The question is which of 11 crystals that contain tin has a Young's modulus of 152.4 GPa, within 7.0 GPa. I calculate the Young's modulus with MACE-MPA-0 in MACE, one candidate at a time. The table below lists the volume per atom of each candidate from earlier calculations.

```
candidate   structure  volume per atom (Å³)
Ba2Zr3SnO9     P4/mmm                 15.19
Cu3Pd3Sn2        Pmm2                 15.55
SrZr2SnO6        Pmm2                 15.03
BaSnSO6         F-43m                 12.89
ScSi4Sn3        Pm-3m                 21.90
BaSrZrSnO6     P4/nmm                 14.70
Si14Ge4SnC         P1                 20.47
SnSiO4        P-42_1m                 10.17
GaIn10Sn           C2                 26.70
SiSn3C4          Amm2                 14.85
Ge3Sn9O16        C222                 15.75
```

Earlier results for crystals that contain tin show that those with a larger volume per atom mostly have a lower Young's modulus. This relation guides the choice among the candidates.

The first candidate is Cu3Pd3Sn2, with a Young's modulus of 93.7 GPa. That is too low, so the next candidate should have a smaller volume per atom. I chose BaSnSO6, whose volume per atom is 12.89 Å³. It gives 210.8 GPa. A linear estimate from the last two results points to a volume per atom near 14.22 Å³. The closest remaining crystal is BaSrZrSnO6, at 14.70 Å³, which gives 209.4 GPa. Above the target, so next comes Ba2Zr3SnO9, whose volume per atom is larger at 15.19 Å³. It gives 148.7 GPa. This crystal meets the criterion, so I stopped after four runs.